Target for Mg2SiGeN4 (Pc): minimum direct gap of 3.586 eV, tolerance 0.004 eV. The setting varied is shear strain between [100] and [010]. Calculations use PBEsol in Quantum ESPRESSO 7.5. The grid of settings is fixed at 0, +1.5, +3 and +4.5 %, so every run has to use one of these.

The first calculation, at 0 %, returns 3.629 eV.

Too high on the first run, which already used an extreme setting. The search can only continue on the opposite side. +3 % gives 3.586 eV. Close enough to the target of 3.586 eV. Search finished.